For VW2Si6 (Immm), the strain along [100] under uniaxial stress giving a density of 8.27 g/cm³, with a tolerance of 0.01 g/cm³, was searched for. The calculations were carried out at the r2SCAN level using VASP. Only the settings -0.8, 0, +0.8 and +1.6 % can be used for the runs.

At +1.6 %, a value of 8.18 g/cm³ was obtained in the first run. A value that is too low has been obtained up to this point. Since stretching a crystal usually lowers its density, the setting 0 % is selected next, and the result is 8.24 g/cm³.

According to a straight line through the last two runs, the target lies at about -0.80 %. The closest setting available, -0.8 %, gave 8.27 g/cm³. This lies within the tolerance, and the search is ended.

The complete sequence of runs is given in the following table.

```
strain (%),density (g/cm³)
1.6,8.18
0,8.24
-0.8,8.27
```